For SiSbTe3 (R-3), the share of Te replaced by S is sought at which the mean nearest-neighbour distance equals 2.32 Å to within 0.01 Å. The calculations employ rev-vdW-DF2 and were run in VASP 6.6.1. Runs are possible at 0, 33.3, 50, 83.3 and 100 % and at no other settings.

The initial run was made at 100 % and produced 2.29 Å. The starting setting was the most extreme one available. Its value fell short of the target. Settings on the far side do not exist, so the search moved the other way. With 83.3 %, the value is 2.32 Å. This value agrees with the target of 2.32 Å within the tolerance, and the search ends here.